The task is to find the biaxial strain in the (11-20) plane at which GaInAs2 (R-3m) has a density of 6.65 g/cm³, to within 0.01 g/cm³. The density is calculated with PBEsol in GPAW. The available settings are -0.75, 0, +0.75 and +1.5 %, and no other values can be run.

The first run, at 0 %, gives 6.74 g/cm³. It is known that stretching a crystal usually lowers its density. Since the value so far is too high, this points the search toward +1.5 %, and that setting gives 6.65 g/cm³. This is within the tolerance of the target, so the search ends here.